Task: find the pressure that brings the volume per atom of GaInSbAs (Pmm2) to 28.983 Å³ (tolerance 0.100 Å³). Method: PET-OMat-S, program: UPET 0.3.1. The set of settings for which results can be obtained is limited to 0, 1.5, 3, 4.5 and 6 GPa.

The first run, at 0 GPa, gives 29.860 Å³.
The value so far is too high. Since pressure lowers the volume per atom, the next run uses 1.5 GPa. It gives 28.965 Å³.
The tolerance is met, so no further run is needed.